# Biaxial strain in the (001) plane as a control on the band gap of GeSnSeS (P2_1/m)

We search for the biaxial strain in the (001) plane that brings the band gap of GeSnSeS (P2_1/m) to 0.750 eV within 0.020 eV, using HSE06@PBE in GPAW. We take the crystal structures as relaxed with rev-vdW-DF2 and do not relax them again. Runs are available at -1.5, -1, -0.5 and 0 % and at no other setting.

Our first run uses 0 % and returns 1.038 eV.
With the first run at an end setting already too high, the search continues in the one direction left open. It tries -0.5 % and obtains 0.932 eV.
Drawing a straight line through the last two results places the target near -1.36 %. We take -1.5 %, the nearest setting we can use, and obtain 0.681 eV.
A straight line through the last two runs reaches the target at about -1.23 %. The nearest available setting, -1 %, gives 0.802 eV.
Between -1.5 % and -1 %, two adjacent settings, the result passes through 0.750 eV. Neither setting comes within the tolerance, and the search ends here. -1 % lies closest with 0.802 eV. A straight line through both results meets the target at about -1.21 %.